### A search among crystals of space group Pm for a given minimum direct gap

Which of 10 crystals of space group Pm has a minimum direct gap of 0.28 eV, within 0.06 eV? The minimum direct gap is calculated for one candidate at a time, with PBE in VASP.

For each candidate, earlier calculations provide the mean nearest-neighbour distance. These values are given in the table.

```
candidate,mean nearest-neighbour distance (Å)
BeCd2HgSe4,2.469
Ga3AlN4,1.935
Ge3Sn3N8,1.910
MgZn7O8,1.998
Ga10SbAsP8,2.396
ScGa2BP4,2.210
In2SiGeO7,1.770
Al2AsP,2.409
Cd4TeSe2S,2.649
TaV2SbO10,1.816
```

Among crystals of space group Pm, a larger mean nearest-neighbour distance mostly goes with a smaller minimum direct gap. This follows from earlier results and guides the search.

1. The search begins with In2SiGeO7. Its minimum direct gap is 1.74 eV.
2. The result is above the target. The next choice is Al2AsP, with a larger mean nearest-neighbour distance of 2.409 Å. It gives 1.41 eV.
3. Too high. A crystal with a larger mean nearest-neighbour distance is next. Cd4TeSe2S has 2.649 Å and gives 0.24 eV.

This crystal meets the target. The search took three runs.